Among 9 crystals that contain zirconium, we are looking for one whose maximum zone-centre phonon frequency without LO shift is 480.1 cm⁻¹, to within 20.0 cm⁻¹. Each candidate is calculated in turn with PET-OMat-S+D3(BJ) in UPET.

We already know the mean atomic mass of all candidates, as the following table shows.

| candidate | structure | mean atomic mass (u) |
|---|---|---|
| Zr3Si3N8 | R-3m | 33.6 |
| Li8ZrO6 | R-3 | 16.2 |
| ZrHfSnS6 | P3m1 | 64.5 |
| Zr3Ge3N8 | Imm2 | 43.1 |
| ZrSnS4 | P2/m | 56.4 |
| BaZrO3 | cubic perovskite | 55.3 |
| ZrSnSe2S2 | Pm | 72.0 |
| ZrTiSe2S2 | P3m1 | 60.2 |
| ZrSiGeN4 | Cm | 35.4 |

We can use what earlier results tell us about crystals that contain zirconium. In these, the ones with a higher mean atomic mass mostly have a lower maximum zone-centre phonon frequency without LO shift, and this steers the search.

First up is Zr3Ge3N8. Its maximum zone-centre phonon frequency without LO shift is 846.2 cm⁻¹.

The value lies above the target, so we turn to ZrHfSnS6, whose mean atomic mass of 64.5 u is higher. It comes out at 360.6 cm⁻¹.

From a straight line through the previous two results, the target should sit at a mean atomic mass near 59.2 u. The best match left is ZrTiSe2S2, whose mean atomic mass is 60.2 u, and it gives 338.1 cm⁻¹.

ZrTiSe2S2 did not behave as the rule of thumb suggested: its result moved away from the target. So the mean atomic mass is not the whole story, and we keep searching. We are too low, which points to a crystal with a lower mean atomic mass. With 55.3 u, BaZrO3 fits, and it gives 488.0 cm⁻¹.

This is the crystal that meets the target, found after four runs.